Using VASP 6.6.1 with PBEsol, several runs were made to find the share of Ca replaced by Zn at which CaTe (NiAs type) has a lattice parameter a of 4.0130 Å, allowing a difference of 0.0200 Å. It should be kept in mind that runs are possible only at 0, 33.3, 50, 83.3 and 100 %.

The value at 0 %, the first setting tried, is 4.3952 Å. Since the first result was too high and it came from the setting at the very end of the range, the search had to move in the only direction left. This led to 50 %, which gave 4.2618 Å. The last step went the right way but not far enough, so the next run goes further, to 83.3 %. This gives 4.0775 Å. A straight line through the last two runs reaches the target at about 95 %. The nearest setting available is 100 %, which gives 4.0143 Å. The result is within the tolerance, so the search is complete after four runs.